Goal: a formation energy of -0.19 eV/atom, within 0.03 eV/atom. Candidates: 16 crystals that contain tellurium. Method: PBE+D3(BJ) in VASP, one candidate per run. Each candidate has a known volume per atom from earlier calculations. See the table.

| candidate | volume per atom (Å³) |
|---|---|
| In3Sb3Te8Se (Cm) | 30.3 |
| Bi4Te3S3 (R3m) | 29.2 |
| W3MoTeS7 (Cm) | 18.4 |
| Bi2Sb2Te3Se3 (C2/m) | 29.8 |
| VSnTe4 (P3m1) | 27.6 |
| TaTeS (P-6m2) | 21.5 |
| MgSnTe2 (P-6m2) | 38.5 |
| Bi2Te2S (R3m) | 30.5 |
| WSnTeS3 (P3m1) | 21.1 |
| Ti2Re2TeSe7 (Pm) | 20.7 |
| Hf3TeSe5 (R3) | 25.2 |
| VMoTe2Se2 (P3m1) | 21.8 |
| BiSb3Te5Se (R3m) | 31.0 |
| Ga2Sb2Te3S3 (Cm) | 27.4 |
| Au8TeSe4S3 (P3m1) | 24.0 |
| ScSbTe3 (R3m) | 29.8 |

For crystals that contain tellurium, those with a larger volume per atom mostly have a higher formation energy. This guides the choice. The calculation for W3MoTeS7 comes first. It gives a formation energy of -0.84 eV/atom. Too low. Next is Bi4Te3S3, whose volume per atom is larger (29.2 Å³). The result is -0.36 eV/atom. A linear estimate from the last two results gives a volume per atom of about 33.0 Å³. The closest remaining candidate is BiSb3Te5Se (31.0 Å³). Its result is -0.17 eV/atom. The result meets -0.19 eV/atom. This is the crystal we sought, found after three runs.